Crystals that contain strontium with a target effective hole mass: a computational search

To identify which of 10 crystals that contain strontium has an effective hole mass of 0.370 mₑ within 0.050 mₑ, we compute the effective hole mass of individual candidates sequentially with PBE in ABINIT. Earlier calculations provide the minimum direct gap for every candidate, as summarised in the following table.

| candidate | structure | minimum direct gap (eV) |
|---|---|---|
| Sr2GaSbO6 | Fm-3m | 0.77 |
| SrSc2Si2 | P4mm | 0.67 |
| BaSrSO | P4/mmm | 1.86 |
| Sr2CaHf2O7 | I4mm | 3.88 |
| SrMgZnN2 | P2/c | 1.06 |
| Sr2PtSO6 | I4/m | 1.67 |
| Sr2YSbO6 | Fm-3m | 3.58 |
| Sr2Li2AsP | Pmm2 | 0.70 |
| SrC2 | C2/c | 2.65 |
| Sr2AlSbO6 | Fm-3m | 1.94 |

As earlier results for crystals that contain strontium show, candidates whose minimum direct gap is larger usually have an effective hole mass that is larger as well. The search is steered by this trend.

We begin with Sr2YSbO6, for which the effective hole mass comes out as 1.354 mₑ. This result is too high, so a crystal with a smaller minimum direct gap is chosen next: Sr2AlSbO6, with a minimum direct gap of 1.94 eV. It gives 0.960 mₑ. The result being too high, the search proceeds to SrMgZnN2, whose minimum direct gap of 1.06 eV is smaller. It returns 0.366 mₑ. This identifies the crystal sought, and no further candidates need to be examined.